# Worked example: finding the biaxial strain in the (001) plane at which YSc2InN4 (P2/m) reaches a chosen minimum direct gap

Here is a search problem. For YSc2InN4 (P2/m), at which biaxial strain in the (001) plane does the minimum direct gap come to 1.863 eV within 0.006 eV? The runs use HSE06 in VASP. Before these calculations, the crystal structures had been relaxed with r2SCAN. Only the settings 0, +1.2, +2.4 and +3.6 % are open to us, so we work with these.

At +2.4 %, the first calculation gives 1.814 eV. The value is below the target, but a single run does not show the direction. A second run at +3.6 % gives 1.763 eV. From the last two results, a straight line suggests about +1.2 %. So we try +1.2 %, the nearest available setting. The result is 1.859 eV. This meets the target of 1.863 eV within the tolerance, which took three runs in all.